**Mg3TeSe2 (P3m1): volume per atom against biaxial strain in the (0001) plane**

This run series determines the biaxial strain in the (0001) plane at which the volume per atom of Mg3TeSe2 (P3m1) reaches 29.36 Å³, within 0.05 Å³. Each run is a PET-OMat-S calculation in UPET 0.3.1. The available settings are limited to -1.5, -0.75, 0, +0.75 and +1.5 %.

The search starts at -1.5 %. The result is 28.83 Å³. The value so far is too low. Since stretching a crystal usually gives it more volume, the next setting is taken from the side this points to. That setting is 0 %. It gives 29.33 Å³. The result matches the target of 29.36 Å³ within the tolerance. No further runs are needed.